To find the share of W replaced by Nb at which the lattice parameter a of WSeS (single layer) comes to 3.328 Å within 0.008 Å, we ran PET-MAD-S 1.6 calculations in UPET. Only the settings 0, 25, 50, 75 and 100 % were available for the runs.

A first run was made at 100 % and gave 3.418 Å. After the first run at the end of the range gave too high a value, the only settings left were on one side of it. We ran 75 % next. The result was 3.375 Å.

The last two runs, joined by a straight line, pointed to about 48 %. The next run was at 50 %, the nearest available setting, and gave 3.324 Å. With that, the target was met and the search was closed.

The following table lists the runs in the order in which they were done.

| share replaced (%) | a (Å) |
|---|---|
| 100 | 3.418 |
| 75 | 3.375 |
| 50 | 3.324 |